The aim is to find the biaxial strain in the (001) plane at which YSc2InN4 (Pmm2) has a mean nearest-neighbour distance of 2.255 Å, within 0.002 Å. Each run is an r2SCAN calculation in VASP 6.6.1. The choice of setting is restricted to -2, -1, 0, +1 and +2 %.

The first run, at 0 %, gives 2.279 Å. The search moves to −2 %, because the value is too high and stretching a crystal usually moves its atoms apart. At −2 % the result is 2.256 Å. At −2 %, the result is 2.256 Å, which meets the target of 2.255 Å. This took two runs.